At which pressure does the lattice parameter c of LiCoO2 (R-3m) reach 13.81 Å, within 0.01 Å? Calculations with WC in GPAW 26.7.0 answer this. Only the settings 0, 1.5, 3 and 6 GPa are available for the runs, so the answer has to be one of these.

The search begins with a run at 6 GPa, which gives 13.68 Å. It is known that pressure usually shortens the lattice parameters. Since the value so far is too low, this points the search toward 1.5 GPa, and that setting gives 13.87 Å. A linear estimate based on the last two runs gives about 2.9 GPa. Running at the nearest setting, 3 GPa, yields 13.81 Å. This meets the target of 13.81 Å within the tolerance, and the search ends.